### Tuning the mean nearest-neighbour distance of GaSbTeSe2 (single layer) by biaxial strain in its plane

The task is to find the biaxial strain in its plane that brings the mean nearest-neighbour distance of GaSbTeSe2 (single layer) to 2.7915 Å within 0.0008 Å. To this end, calculations were performed with MACE-MPA-0 in MACE. Runs are possible at -0.5, 0, +0.5 and +1 % and at no other settings.

The initial run was made at 0 % and produced 2.7868 Å.

The value obtained so far is too low. Since stretching a crystal usually moves its atoms apart, the next run was made at +0.5 %, which gives 2.7918 Å. This value agrees with the target of 2.7915 Å within the tolerance, and the search ends here.